Determination of the biaxial strain in its plane required for a target minimum direct gap in SnPbO2 (single layer)

The biaxial strain in its plane at which the minimum direct gap of SnPbO2 (single layer) reaches 4.013 eV, within 0.010 eV, was determined from PBE0@PBE calculations performed with GPAW 26.7.0. The crystal structures had been relaxed beforehand with PBE. The search is limited to the values 0, +0.8, +1.6 and +3.2 %, at which calculations can be performed.

At +3.2 %, a value of 3.870 eV was obtained. The first run was performed at an end of the range of settings and fell short of the target. The remaining candidates therefore lay on one side only, and the calculation was repeated with +0.8 %, giving 4.089 eV.

The target is reached at about +1.63 % according to a straight line through the last two results. At +1.6 %, the closest available setting, 4.011 eV was found. With this value, the target is reproduced within the tolerance, and the search was terminated.

For reference, the runs discussed above are tabulated below in the order in which they were made.

| strain (%) | minimum direct gap (eV) |
|---|---|
| 3.2 | 3.870 |
| 0.8 | 4.089 |
| 1.6 | 4.011 |